Target: an electron affinity of 6.39 eV, within 0.05 eV, among 9 sheets that contain zirconium. Method: r2SCAN+rVV10 in VASP, one candidate per run. All calculations start from structures that were relaxed earlier with PBE+D3(BJ).

The band gap of each candidate is known from earlier calculations and is listed in the table below.

| candidate | form | band gap (eV) |
|---|---|---|
| ZrHf2S6 | 2 layers | 1.40 |
| ZrSnS4 | 2 layers | 0.49 |
| ZrHfS4 | 2 layers | 1.35 |
| ZrSe2 | 4 layers | 0.48 |
| ZrS2 | single layer | 1.41 |
| ZrSnSe2S2 | 2 layers | 0.00 |
| ZrHf4S10 | 2 layers | 1.41 |
| ZrBrN | single layer | 1.93 |
| ZrHfSe4 | single layer | 0.71 |

In earlier results for sheets that contain zirconium, those with a larger band gap mostly had a smaller electron affinity. This trend is used to decide which candidate to try next.

1. ZrBrN is calculated first, and its electron affinity is 4.68 eV.
2. Since the value is too low, the next crystal should have a smaller band gap. The choice is ZrSnSe2S2, at 0.00 eV, and it yields 6.38 eV.

This value satisfies the tolerance, and the search among the crystals stops with this one.